Consider 11 indium vacancies. Using MACE-MPA-0+D3(BJ) in MACE, we calculate the defect formation energy candidate by candidate until one reaches 1.7 eV within 0.1 eV.

Earlier calculations give the outward shift of the neighbours of each candidate, as listed in the table below.

| candidate | crystal structure | defect | mean outward shift of neighbours (Å) |
|---|---|---|---|
| AlInP2 | R3m | In vacancy, cell of 27 atoms | -0.3 |
| Ga2In2TeSe3 | P3m1 | In vacancy (next to 1 Ga and 3 Te), cell of 31 atoms | -0.2 |
| GaInTe2 | P-6m2 | In vacancy, cell of 31 atoms | -0.6 |
| In5Sb2As3 | R3m | In vacancy (site 1 of 5), cell of 29 atoms | -0.6 |
| Sc3AlIn2N6 | P4mm | In vacancy (site 2 of 2), cell of 47 atoms | 0.0 |
| GaIn2P3 | P3m1 | In vacancy (site 2 of 2), cell of 23 atoms | -0.3 |
| AlGa2InO6 | R3 | In vacancy, cell of 39 atoms | 0.1 |
| Y2GaInN4 | R-3m | In vacancy, cell of 31 atoms | 0.1 |
| In4Se3S | P3m1 | In vacancy (site 2 of 4), cell of 31 atoms | -0.8 |
| Y2InN3 | Immm | In vacancy, cell of 29 atoms | 0.2 |
| Al2GaInP4 | P-42m | In vacancy, cell of 31 atoms | -0.3 |

Earlier results for indium vacancies show that those with a larger outward shift of the neighbours mostly have a higher defect formation energy, and we use this to guide the choice among the candidates.

The first candidate is the In vacancy in Y2GaInN4, and its defect formation energy comes out as 2.6 eV. This is too high, so we turn to a crystal with a smaller outward shift of the neighbours: the In vacancy in Sc3AlIn2N6, whose outward shift of the neighbours is 0.0 Å. It gives 3.2 eV. Contrary to our rule of thumb, the In vacancy in Sc3AlIn2N6 takes us further from the target. Clearly the outward shift of the neighbours does not decide everything, and the search goes on. We are above the target and therefore move to a smaller outward shift of the neighbours. For the In vacancy in AlInP2, at -0.3 Å, we find 2.8 eV. The value lies above the target, so the next candidate should have a smaller outward shift of the neighbours. We take the In vacancy in GaInTe2, with -0.6 Å, and obtain 1.6 eV. The result meets the condition, so this is the crystal sought, found after four runs.